Among 13 crystals of space group P3m1, one is sought whose elastic constant C11 equals 131 GPa to within 10 GPa. Calculations with MACE-MPA-0 in MACE 0.3.16 are made for a single candidate at a time. The mean nearest-neighbour distance of each candidate is known from earlier calculations and is listed below.

\begin{tabular}{lr}
\hline
candidate & mean nearest-neighbour distance (Å) \\
\hline
Ga3As2P & 2.4322 \\
Mn3CdSe4 & 2.5959 \\
InCuAg2 & 2.7772 \\
Ta2Nb3CN4 & 2.2262 \\
TaNb3N4 & 1.9670 \\
VWN2 & 1.8720 \\
InAgSO & 2.3480 \\
Ta3Cr3C4 & 2.0807 \\
MgCd2GeO4 & 2.0507 \\
LaYO3 & 2.3431 \\
Al3CuPt4 & 2.5478 \\
Ga2BiAs & 2.5744 \\
MgCd2CuO4 & 2.0436 \\
\hline
\end{tabular}

Among crystals of space group P3m1, a larger mean nearest-neighbour distance has mostly gone with a lower elastic constant C11 in earlier results. This trend is used to choose which candidate to try.

A first calculation, for InCuAg2, returns 87 GPa.

The value falls short of the target, so the next candidate should have a smaller mean nearest-neighbour distance. Mn3CdSe4, at 2.5959 Å, gives 64 GPa.

Mn3CdSe4 does not follow the expected trend: its result is further from the target. The mean nearest-neighbour distance alone is therefore not a reliable guide, and the search carries on. Since the result is below the target, Ga3As2P is chosen next for its smaller mean nearest-neighbour distance of 2.4322 Å. Its result is 129 GPa.

This crystal is therefore the one being looked for.